### Tuning the maximum atomic spin moment of FeF2 (rutile) by pressure

To pin down the pressure at which FeF2 (rutile) had a maximum atomic spin moment of 3.23 μB, within 0.01 μB, a series of PBE runs was made in the unnamed plane-wave code. Only a fixed set of settings was available for the simulations: 0, 5, 10 and 15 GPa.

The initial run was made at 5 GPa and gave 3.28 μB. The first value was too high. Without knowing which way to move, we ran a second calculation at 15 GPa, which gave 3.23 μB. With that, the target of 3.23 μB was met, and the search stopped.